### Search among crystals of space group Pmm2 that contain tungsten for a crystal with the wanted mean nearest-neighbour distance

The question is which of 15 crystals of space group Pmm2 that contain tungsten has a mean nearest-neighbour distance of 2.7171 Å, to within 0.0200 Å. The mean nearest-neighbour distance is calculated for one candidate at a time with PBEsol in GPAW.

Below, for each candidate, is its mean atomic mass, which is known beforehand.

```json
[
  {"candidate": "Hf5W3Si6Ge2", "mean atomic mass (u)": 109.9},
  {"candidate": "CuIrW2", "mean atomic mass (u)": 155.9},
  {"candidate": "Ti2TaWSi4", "mean atomic mass (u)": 71.6},
  {"candidate": "PtRuW2", "mean atomic mass (u)": 166.0},
  {"candidate": "ZrW3Si4", "mean atomic mass (u)": 94.4},
  {"candidate": "AgIrWMo", "mean atomic mass (u)": 145.0},
  {"candidate": "NbWSiC", "mean atomic mass (u)": 79.2},
  {"candidate": "TiWN2", "mean atomic mass (u)": 64.9},
  {"candidate": "Nb3Al2W3", "mean atomic mass (u)": 110.5},
  {"candidate": "TaW3Si3Ge", "mean atomic mass (u)": 111.2},
  {"candidate": "CoPtW2", "mean atomic mass (u)": 155.4},
  {"candidate": "Ti2Al5W", "mean atomic mass (u)": 51.8},
  {"candidate": "VWC2", "mean atomic mass (u)": 64.7},
  {"candidate": "TaWAs2", "mean atomic mass (u)": 128.7},
  {"candidate": "Nb2RuWC4", "mean atomic mass (u)": 64.8}
]
```

Among crystals of space group Pmm2 that contain tungsten, a higher mean atomic mass has mostly gone with a larger mean nearest-neighbour distance in earlier results. The search uses this as a guide. We begin with Hf5W3Si6Ge2. Its mean nearest-neighbour distance is calculated as 2.6379 Å. The value falls short, so we pick TaW3Si3Ge, with a higher mean atomic mass of 111.2 u. Result: 2.6075 Å. With TaW3Si3Ge the value moved away from the target rather than towards it, which shows that mean atomic mass is not the whole story. The search continues. As the result is below the target, the next candidate should have a higher mean atomic mass. TaWAs2, at 128.7 u, comes out at 2.5681 Å. The result for TaWAs2 moved away from the target, against the rule of thumb, so mean atomic mass is not all that counts. The search goes on. As the result is below the target, the next candidate should have a higher mean atomic mass. CoPtW2, at 155.4 u, comes out at 2.6716 Å. Too low. Moving to a higher mean atomic mass, we try PtRuW2 (166.0 u), which gives 2.7203 Å. This crystal meets the target of 2.7171 Å, so no further candidates need checking.